Which of 11 crystals of 5 elements has an effective hole mass of 0.20 mₑ, within 0.02 mₑ? We calculate the effective hole mass with PBEsol in GPAW with local orbitals, one candidate at a time. r2SCAN provides the relaxed crystal structures that these calculations start from.

For each candidate, the band gap is already known from earlier calculations:

| candidate | band gap (eV) |
|---|---|
| Mg2Cd2Te2SeS (Pmm2) | 1.0 |
| Be2SiGeAsP3 (P1) | 0.7 |
| SiGeSn2Se4S4 (C2) | 1.7 |
| Li2MgSnSe3S (Pc) | 2.0 |
| Li2MgSnSe2S2 (Pc) | 2.1 |
| TiGeSn2Se4S4 (C2) | 1.0 |
| ZrGeSn2Se4S4 (C2) | 1.2 |
| Be2SiGeAs3P (P1) | 0.6 |
| Be2SiSnSbAs3 (P1) | 0.3 |
| Be2SiGeAs2P2 (P1) | 0.7 |
| CaAgAuSiS4 (C2) | 0.7 |

Among crystals of 5 elements, a larger band gap mostly goes with a larger effective hole mass, as earlier results show. The search uses this to choose its candidates. The first candidate, Be2SiGeAs2P2, gives 0.27 mₑ. Too high, so we pick a crystal with a smaller band gap, namely Be2SiGeAs3P at 0.6 eV. It yields 0.21 mₑ. So the search ends here, with the crystal it looks for.